The goal is a mean nearest-neighbour distance of 2.151 Å, within 0.001 Å, for Sc2AlN3 (P-3m1). The setting to adjust is the strain along [0001] under uniaxial stress, and each run uses PBEsol in VASP. The settings that can be run are -1.6, -0.8, 0, +0.8 and +1.6 %, and nothing in between.

We start at 0 % and obtain 2.155 Å.

So far the result is too high, and it is known that stretching a crystal usually moves its atoms apart. The search therefore continues with −0.8 % and obtains 2.152 Å.

That is close enough to 2.151 Å to lie within the tolerance, so the search stops after two runs.